This search looks for the biaxial strain in the (001) plane that gives TiCr2Ge6 (C222) a maximum atomic spin moment of 1.022 μB, allowing 0.006 μB. All runs are done in GPAW with PBE. Runs are possible only at the following settings: -4.5, -3, -1.5 and 0 %.

At 0 %, the first calculation yields 1.072 μB. The first run used the outermost setting and gave a value that is too high. Only settings on one side remain, so the next run uses -3 %. It gives 0.988 μB. A straight line through the last two runs reaches the target at about -1.8 %. The nearest available setting is -1.5 %, which gives 1.023 μB. With this result inside the tolerance of the target, the search is complete.

All runs are collected in the following table in chronological order.

| strain (%) | max. spin moment of an atom (μB) |
|---|---|
| 0 | 1.072 |
| -3 | 0.988 |
| -1.5 | 1.023 |